At which share of Sb replaced by Bi does the volume per atom of VFeSb (half-Heusler) reach 17.01 Å³, to within 0.06 Å³? Calculations with r2SCAN in the unnamed code answer this. Calculations are limited to 0, 25, 50, 75 and 100 %.

A first run is made at 50 %. It gives 16.43 Å³. Too low. The direction is not yet known, so a second run is made at 0 %. It gives 15.86 Å³. That moved away from the target, so the search turns back to 75 %. It gives 16.73 Å³. A straight line through the two latest points meets the target at roughly 99 %. Next is 100 %, the nearest available, giving 17.03 Å³. That meets the target of 17.01 Å³ within the tolerance, so no further runs are needed.